Which of the films that contain germanium has the wanted work function

Which of 11 films that contain germanium has a work function of 3.9 eV, within 0.1 eV? Calculations in the unnamed code with PBEsol answer this, one candidate after another.

We already have the mean nearest-neighbour distance of each candidate from earlier calculations. The values are as follows.

| candidate | crystal structure | film | mean nearest-neighbour distance (Å) |
|---|---|---|---|
| Th3ZrSi2Ge2(010) | – | 12 Å, Zr at the surface | 2.790 |
| Ni4SiGe(010) | – | 10 Å, Ge at the surface | 2.305 |
| TaSi3Ge2C2(11-20) | P3m1 | 8.4 Å | 2.034 |
| NiPdSiGe(001) | P2_1 | 5.6 Å | 2.350 |
| Si2GeSnC2(100) | Imm2 | 7.8 Å | 2.009 |
| Sr5Al3Ga2Ge5(11-20) | – | 11 Å, Ga at the surface | 2.767 |
| Sr5Al3Cu2Ge5(11-20) | – | 11 Å, Cu at the surface | 2.650 |
| W2SiGe3(101) | – | 12 Å, Si at the surface | 2.628 |
| Th2SiGe(010) | Pmc2_1 | 5.9 Å | 2.790 |
| ThRu2Ge2(100) | I4/mmm | 6.4 Å | 2.550 |
| Th3Ge2(101) | P4/mbm | 3.6 Å | 2.897 |

Earlier results for films that contain germanium show a pattern. Those with a larger mean nearest-neighbour distance mostly have a smaller work function. This guides our choice among them.

1. The first crystal tried is Si2GeSnC2(100). The result is 4.6 eV.
2. This is above the target. A larger mean nearest-neighbour distance should help. NiPdSiGe(001) has a mean nearest-neighbour distance of 2.350 Å, and its result is 4.7 eV.
3. The value for NiPdSiGe(001) went away from the target. This contradicts the rule of thumb. The mean nearest-neighbour distance is only part of the picture. The search goes on from here. Since the result is too high, the next candidate has a larger mean nearest-neighbour distance. It is Th3ZrSi2Ge2(010), whose mean nearest-neighbour distance is 2.790 Å. The calculation gives 3.9 eV.

This crystal meets the target within the tolerance. No further candidates are needed.